Search over pressure for Th2BiN2 (I4/mmm): the lattice parameter a should come to 4.025 Å within 0.004 Å. Calculations: SCAN, VASP. The available settings are 0, 1, 2 and 4 GPa, and no runs can be made at other values.

Initial setting 0 GPa gives 4.058 Å.
The last result is too high, and pressure usually shortens the lattice parameters. The next run therefore uses 2 GPa and gives 4.034 Å.
Right direction, not far enough. Next at 4 GPa: 4.013 Å.
No setting meets the tolerance. The target of 4.025 Å lies between the results for 2 GPa and 4 GPa, two neighbouring settings, but neither is close enough. The closer one is 2 GPa, at 4.034 Å. A straight line between the two results reaches 4.025 Å at about 2.9 GPa.